The search covers 12 crystals that contain molybdenum, looking for a formation energy of −1.82 eV/atom with a tolerance of 0.03 eV/atom. Each candidate is calculated separately with PBE in Quantum ESPRESSO. The following table collects the volume per atom of each candidate from earlier calculations.

\begin{tabular}{lrr}
\hline
candidate & structure & volume per atom (Å³) \\
\hline
MoAs & P6\_3/mmc & 16.398 \\
MnMoO4 & Cmmm & 10.739 \\
HfMoN2 & P-3m1 & 11.010 \\
TaWMo & Fmm2 & 16.619 \\
Ru6WMo & P-6m2 & 14.289 \\
CoIrMo6 & Pm-3 & 15.066 \\
TaWMo2 & Heusler & 16.350 \\
Ti4Mo2CN & P-3m1 & 13.368 \\
VMoAs2 & P-6m2 & 15.965 \\
TaMoSiC & R3m & 13.628 \\
TiMo2 & CdI2 type & 15.833 \\
Mo5Si3 & P6\_3/mcm & 14.571 \\
\hline
\end{tabular}

The choice is guided by earlier results for crystals that contain molybdenum: in these, a larger volume per atom mostly comes with a higher formation energy.

First, TiMo2 is calculated, giving a formation energy of −0.12 eV/atom. Since the result exceeds the target, the next choice is HfMoN2, whose volume per atom of 11.010 Å³ is smaller. It yields −0.84 eV/atom. With the result above the target, the search moves to a smaller volume per atom and takes MnMoO4 (10.739 Å³), which gives −1.81 eV/atom. This is the crystal sought, and the search ends.